# Finding the biaxial strain in the (001) plane for a set strain normal to the plane in ZrHf3O8 (I-42m)

Here, r2SCAN calculations in the unnamed code locate the biaxial strain in the (001) plane that gives ZrHf3O8 (I-42m) a strain normal to the plane of 0.5 % to within 0.1 %. Only the settings -2, -1, +1 and +2 % are available for this search.

The initial setting is −2 %, and the result is 1.0 %. So far the result is too high, and a crystal that is stretched in a plane usually gets thinner across it. The next run therefore uses +1 % and yields −0.4 %. A straight line through the two latest results meets the target near −0.9 %. The closest available setting is −1 %, which gives 0.5 %. With this result inside the tolerance, the search concludes after three runs.

All runs appear below in the sequence in which they were carried out.

```
strain (%)  normal strain (%)
−2                        1.0
1                        −0.4
−1                        0.5
```